### Matching a required density within crystals of space group Cm

Out of 11 crystals of space group Cm, I want one whose density comes to 3.97 g/cm³ within 0.10 g/cm³. The calculations use SevenNet-l3i5 in SevenNet, and I do them for one candidate at a time.

For each candidate I already have the mean atomic mass:

| candidate | mean atomic mass (u) |
|---|---|
| MgZn2Si2GeP6 | 39.1 |
| MgCoCu2O4 | 34.3 |
| Sn4Se5S3 | 80.5 |
| Ge5Te3SeS | 85.7 |
| Ba3PbS2O10 | 52.7 |
| AlIn4Sb5 | 109.5 |
| Zn2SeS | 60.4 |
| Y4AlGaN6 | 44.7 |
| Y2ScNbO7 | 38.9 |
| Ta3Nb4VN8 | 67.3 |
| ZnCdHg4Te3Se3 | 133.3 |

I picked the candidate using earlier results for crystals of space group Cm, where the density is mostly higher when the mean atomic mass is higher. The first calculation, for Zn2SeS, gives a density of 4.57 g/cm³. That is too high, so the next candidate should have a lower mean atomic mass. I chose Ba3PbS2O10, whose mean atomic mass is 52.7 u. It gives 4.81 g/cm³. Contrary to the rule, Ba3PbS2O10 ends up further from the target. Mean atomic mass does not decide everything, and the search goes on. Since the result is above the target, I picked a crystal with a lower mean atomic mass: Y2ScNbO7, at 38.9 u. It gives 3.97 g/cm³. That is within tolerance of the target, so this is the crystal the search was for.